**Finding the biaxial strain in the (001) plane that gives TiO2 (Fd-3m) the wanted volume per atom**

Here we search for the biaxial strain in the (001) plane that gives TiO2 (Fd-3m) a volume per atom of 23.766 Å³, within 0.020 Å³. Each run is a calculation with PET-OMAD-S+D3(BJ) in UPET 0.3.1. We can only run the calculations at the following settings: -1.5, 0, +1.5 and +3 %. Values in between are not available.

We start at 0 % and get 23.915 Å³. The value so far is too high. Since stretching a crystal usually gives it more volume, the next run uses -1.5 %, and it gives 23.752 Å³. We have hit the target of 23.766 Å³ closely enough, so no more runs are needed. In total the search took two runs.